Here we search among 11 crystals that contain gallium for one with a band gap of 0.5 eV, within 0.1 eV. Each candidate is calculated in turn with PW91 in SIESTA.

Earlier calculations provide the mean nearest-neighbour distance of every candidate. We collect them in the following table.

| candidate | structure | mean nearest-neighbour distance (Å) |
|---|---|---|
| GaInP2 | R3m | 2.450 |
| AlGaInSb3 | P3m1 | 2.732 |
| LiGaO2 | R-3m | 2.071 |
| ScGa3O6 | Cm | 1.907 |
| Ga3Pt2 | P-3m1 | 2.567 |
| AlGaTlSb3 | Imm2 | 2.755 |
| Al2GaN3 | P6_3mc | 1.920 |
| Ga4NiCu4Ir | P4mm | 2.575 |
| GaCuO2 | P6_3/mmc | 1.911 |
| ScGaAs2 | P3m1 | 2.555 |
| Sr3GaN3 | P6_3/m | 2.213 |

To choose the next candidate, we rely on a trend seen in earlier results for crystals that contain gallium: a larger mean nearest-neighbour distance mostly comes with a smaller band gap. Starting with ScGa3O6, we get 2.4 eV. That is too high, so next comes a crystal with a larger mean nearest-neighbour distance: GaInP2, whose mean nearest-neighbour distance is 2.450 Å. It gives 0.5 eV. Its value matches the target of 0.5 eV within the tolerance, so this is the crystal the search was meant to find.